This search covers 9 crystals of space group P-43m. The target is a Debye temperature of 254.7 K, within 30.0 K. AM05 calculations in SIESTA 5.4.2 are run for one candidate at a time.

Each candidate's mean atomic mass is already known. The table below shows these values.

| candidate | mean atomic mass (u) |
|---|---|
| Mg3ZnSe4 | 57 |
| GaIn3P4 | 67 |
| NbCu3Se4 | 75 |
| NbCu3S4 | 51 |
| AlB3P4 | 23 |
| GaB3P4 | 28 |
| CuAg3Br4 | 88 |
| Cu3AgBr4 | 77 |
| NbCu3Te4 | 99 |

The choice of candidates follows a trend seen in earlier results for crystals of space group P-43m. In these, a higher mean atomic mass usually comes with a lower Debye temperature.

We start with NbCu3S4. The calculation gives 306.2 K. The target is lower than this result. A candidate with a higher mean atomic mass is therefore chosen. Mg3ZnSe4, at 57 u, gives 253.2 K. This is the crystal that was looked for. No further candidates need to be checked.